### A survey of crystals that contain tantalum for a target mean nearest-neighbour distance

To identify, among 11 crystals that contain tantalum, a crystal with a mean nearest-neighbour distance of 2.480 Å to within 0.040 Å, PBEsol calculations in VASP are carried out for one candidate after another.

The candidates, together with their mean atomic mass, already known, are set out below.

| candidate | structure | mean atomic mass (u) |
|---|---|---|
| Ta3Ru | Cmcm | 161.0 |
| Li2TaNbSe6 | P4/m | 76.2 |
| TaNb2PO10 | P4mm | 39.8 |
| TaNbCN | Pm | 75.0 |
| CaTaB4C4 | P4/m | 31.2 |
| TiTaAl4 | Amm2 | 56.1 |
| TaMn6Al3As3 | P-6m2 | 62.8 |
| Ta3NiC4 | Immm | 81.2 |
| Ta2AlIr | Pmmm | 145.3 |
| Ta2NbPO2 | Pm | 86.3 |
| ZrTa2W2C5 | Imm2 | 88.1 |

In earlier results for crystals that contain tantalum, the mean atomic masses and mean nearest-neighbour distances have mostly risen together, a higher mean atomic mass usually meaning a larger mean nearest-neighbour distance. The selection follows this pattern.

We begin with Li2TaNbSe6, which gives 2.591 Å. The value lies above the target, and TaMn6Al3As3, whose mean atomic mass of 62.8 u is lower, is tried next. The result is 2.508 Å. The target of 2.480 Å is matched to within the tolerance, and the search among the crystals stops here.